The search covers 16 crystals that contain bismuth. Density is calculated successively with PBE+D3(BJ) in VASP 6.6.1 until a value within 0.090 g/cm³ of 5.364 g/cm³ is found. The candidates and their known mean atomic mass:

| candidate | mean atomic mass (u) |
|---|---|
| Bi2Se (P-3m1) | 165.64 |
| NbBi2SbBr2 (P-6m2) | 132.07 |
| BiSbSe3 (C2/m) | 113.53 |
| Cu3BiP (Pmm2) | 86.12 |
| Bi2SeS2 (Pm) | 112.21 |
| Bi3SbS6 (R3m) | 94.11 |
| AlBiO3 (P3m1) | 56.79 |
| Bi2Te2O (P4/nmm) | 137.83 |
| BiSbTe4 (P-6m2) | 140.19 |
| BiSbSe3 (R-3m) | 113.53 |
| BiSbSe2I2 (P2_1/m) | 123.75 |
| Y2Bi2AsCl (P3m1) | 117.69 |
| Bi2Te3 (C2/m) | 160.15 |
| Bi5SbTe5Se4 (Cm) | 141.37 |
| BiF5 (I4/m) | 50.66 |
| BiSbTeS2 (R3m) | 104.49 |

Earlier results for crystals that contain bismuth show that those with a higher mean atomic mass mostly have a higher density. This guides the choice of candidates.

First calculated: BiSbSe3 (R-3m), with a density of 6.944 g/cm³. Since the value is above the target, BiF5 is chosen for its lower mean atomic mass (50.66 u). Result: 5.388 g/cm³. With 5.388 g/cm³, BiF5 meets the target of 5.364 g/cm³ after two runs.